We determine, with PBEsol in VASP 6.6.1, the strain along [100] under uniaxial stress at which GaInSb2 (P-4m2) attains a transverse strain of -0.25 % to within 0.04 %. Calculations are available only at -1.6, -0.8, +0.8 and +1.6 %.

A first calculation at -0.8 % yields 0.22 %. The result so far is too high. Given that a crystal that is stretched in one direction usually shrinks across it, +1.6 % is run next and yields -0.44 %. The linear estimate is about +0.91 %. Its nearest available setting, +0.8 %, returns -0.23 %. The result lies within tolerance, so the search stops after three runs.